The question is which of 14 crystals that contain gallium has a minimum direct gap of 2.39 eV, within 0.05 eV. The minimum direct gap is calculated for one candidate at a time with r2SCAN+rVV10 in VASP. The table below lists the mean nearest-neighbour distance for each candidate, taken from earlier calculations.

```
candidate  structure  mean nearest-neighbour distance (Å)
YGa2BN4         P3m1                               1.8306
AlGa2As3        P3m1                               2.4471
AlGa2P3         P3m1                               2.3558
Ga4As3P           Pc                               2.3982
GaInS2           R3m                               2.4301
Al2GaAs2P       P3m1                               2.4044
GaAlP2         P-4m2                               2.3600
Ga2HgTe4         I-4                               2.6609
GaAlAs2        P-4m2                               2.4495
GaSe            C2/m                               2.4571
Ga4TeSe3        P3m1                               2.4720
YAl4GaN6        P3m1                               1.9196
VGaC2            R3m                               1.9033
GaInP2          P3m1                               2.4058
```

Earlier results for crystals that contain gallium show that those with a larger mean nearest-neighbour distance mostly have a smaller minimum direct gap, and this guides the choice.

1. The search opens with GaInS2, which gives 1.45 eV.
2. This is too low, so a crystal with a smaller mean nearest-neighbour distance is next: YAl4GaN6, with 1.9196 Å. It gives 2.97 eV.
3. Too high. Next comes AlGa2P3, whose mean nearest-neighbour distance is larger, at 2.3558 Å, and its result is 2.38 eV.

Thus the crystal being looked for is found after three runs.